### Crystals that contain aluminium: screening by band gap

Among 11 crystals that contain aluminium, the one with a band gap of 1.45 eV, within 0.06 eV, is sought. Candidates are calculated one after another with PBEsol, using PySCF 2.15.1. These calculations used structures relaxed in advance with r2SCAN.

The table below lists each candidate together with its mean atomic mass, which is already known.

| candidate | structure | mean atomic mass (u) |
|---|---|---|
| Al4Ir2Ru2Mo | P3m1 | 88 |
| AlCuS2 | I-42d | 39 |
| AlP | zinc blende | 29 |
| Al5InN6 | P3m1 | 28 |
| AlMoB | Cmcm | 45 |
| MnAlFe2 | Heusler | 48 |
| AlGaRu2 | Heusler | 75 |
| Al3GaIn2N6 | P3m1 | 39 |
| Al2In2As3P | Pm | 67 |
| AlGa5As2N4 | P3m1 | 48 |
| AlBN2 | P3m1 | 16 |

Previous results for crystals that contain aluminium show mean atomic mass and band gap varying in opposite directions in most cases, those with a higher mean atomic mass having a smaller band gap. This was used to direct the search.

1. Starting with AlGa5As2N4, the calculated value is 0.00 eV.
2. The result lies below the target, so AlBN2, whose mean atomic mass is lower at 16 u, is calculated next. It yields 3.62 eV.
3. Since the result is too high, AlMoB is chosen next for its higher mean atomic mass of 45 u. Its calculated value is 0.00 eV.
4. A straight line through the last two results puts the target at a mean atomic mass of about 33 u. Of the remaining candidates, AlP comes nearest, with 29 u, and gives 1.46 eV.

As the result lies within the tolerance, the search ended with this crystal.